The share of S replaced by Se at which ZnS (zinc blende) reaches a given static permittivity

We seek the share of S replaced by Se at which ZnS (zinc blende) has a static permittivity of 8.72, to within 0.05, and determine it with LDA calculations in VASP. For this question the available settings are 0, 25, 50 and 75 %, and the answer must be drawn from among them.

A first calculation at 50 % yields 9.47.

That lies above the target, but from one point we cannot yet tell the direction. A second run at 75 % gives 9.80.

The step was in the wrong direction. A run on the other side, at 25 %, gives 9.10.

The last step went the right way but not far enough, so the next run is made further on, at 0 %. It gives 8.75.

That is within the tolerance, and the search stops here.